Which of 12 crystals that contain silicon reaches an effective electron mass of 0.19 mₑ, within 0.03 mₑ? mBJ calculations in VASP test one candidate at a time. All crystal structures had been relaxed with another method, HSE06, before these runs. The minimum direct gap of every candidate is known from earlier calculations and listed below.

```
candidate          minimum direct gap (eV)
ZnSiN2 (Pna2_1)                        4.8
BeCdSi2As4 (I-4)                       1.8
SiC2N4 (Pn-3m)                         5.9
SiC (P3m1)                             3.9
Li8SiSnO8 (Amm2)                       5.4
Cd2Si2AsP3 (C2)                        2.0
SiC (zinc blende)                      5.5
Si2Bi2O7 (Fd-3m)                       4.5
Ag2HgSiTe3Se (Cm)                      0.7
Ag2HgSiTe3S (Cm)                       1.0
Ag2HgSiTe3O (Cm)                       1.2
CaSi2O5 (C2/c)                         7.1
```

Since a larger minimum direct gap has mostly meant a larger effective electron mass for crystals that contain silicon in earlier results, the next candidate is picked by its minimum direct gap.

The first candidate, SiC2N4, gives 1.41 mₑ. To come down, the next choice is Ag2HgSiTe3Se, whose minimum direct gap of 0.7 eV is smaller. It gives 0.14 mₑ. The linear estimate from the last two results is a minimum direct gap of about 0.9 eV. The closest remaining candidate is Ag2HgSiTe3S, at 1.0 eV: 0.19 mₑ. Ag2HgSiTe3S gives 0.19 mₑ and meets the target, after three runs.